**Matching a target elastic constant C11 within crystals that contain gallium**

Task: among 16 crystals that contain gallium, find one with an elastic constant C11 of 70.5 GPa, within 9.0 GPa. Method: PBEsol. Program: Quantum ESPRESSO. One candidate per run. Table: volume per atom for each candidate, from earlier calculations.

| candidate | structure | volume per atom (Å³) |
|---|---|---|
| GaAsO3 | R3m | 12.42 |
| GaN | zinc blende | 11.38 |
| AlGa2PN2 | I-4m2 | 13.50 |
| Ga2InN3 | P3m1 | 12.72 |
| GaP | rock salt | 16.43 |
| Al2GaP3 | P3m1 | 20.34 |
| GaAl3N4 | P-43m | 10.71 |
| GaHgSbTe | R3m | 31.36 |
| TiGaAu | half-Heusler | 18.16 |
| NbGaFe2 | Heusler | 12.44 |
| GaBiO3 | cubic perovskite | 11.42 |
| Al2GaN3 | I-4m2 | 10.79 |
| GaAlN2 | I-42d | 10.93 |
| Zn2GaPN4 | I-4 | 10.56 |
| ScAlGa2N4 | P-4m2 | 11.83 |
| Sc2AlGaN4 | R3m | 10.02 |

Earlier results for crystals that contain gallium show a trend. Those with a larger volume per atom mostly have a lower elastic constant C11. This guides the choice of candidates. Start with AlGa2PN2. The run gives 277.9 GPa. Too high. So the next candidate has a larger volume per atom. This is Al2GaP3, at 20.34 Å³. Result: 158.3 GPa. This is too high. The next choice is GaHgSbTe, whose volume per atom is larger, at 31.36 Å³. It gives 74.2 GPa. It meets the target of 70.5 GPa within the tolerance. The search stops after three runs.